Using PBE in VASP, I searched for the biaxial strain in the (100) plane at which HfNb7C2N6 (Pmm2) has a volume per atom of 10.62 Å³, with a tolerance of 0.03 Å³. Only a fixed set of settings was available for the calculations, namely -3.6, -2.4, -1.2 and 0 %, so the answer has to be one of these.

At −3.6 %, the first calculation gives 10.44 Å³. It is known that stretching a crystal usually gives it more volume. As the result up to this point was too low, this pointed towards −2.4 %, which gave 10.63 Å³. As this falls within the tolerance, no further runs were needed. An interpolation between the runs suggests that exactly 10.62 Å³ corresponds to about −2.46 %.